Among 11 crystals of space group R-3 that contain selenium, I searched for a minimum direct gap of 1.7 eV within 0.1 eV, running PBEsol in VASP for one candidate at a time.

For reference, here is the mean nearest-neighbour distance of every candidate, taken from earlier calculations:

```
candidate,mean nearest-neighbour distance (Å)
MgSiSe3,2.4951
LaScB2Se6,2.1272
TeSeO6,1.8313
MgTiSe3,2.5588
Mg6TeSeO12,1.9152
ScCu3Se3,2.4339
MgHfSe3,2.6367
Mg6WSeO12,1.9090
SeICl,2.5947
Ba2SrSeO6,2.0969
MgSnSe3,2.6554
```

For crystals of space group R-3 that contain selenium, previous results show a trend: larger mean nearest-neighbour distance, mostly smaller minimum direct gap. The choice of candidates follows it.

I started with Ba2SrSeO6. Result: 2.7 eV.

That is above target. Next is ScCu3Se3, with a larger mean nearest-neighbour distance of 2.4339 Å. Result: 0.8 eV.

Since the value is too low, a smaller mean nearest-neighbour distance is needed. LaScB2Se6, with 2.1272 Å, gives 1.7 eV.

That is close enough to 1.7 eV to be within the tolerance, so this crystal is the one sought.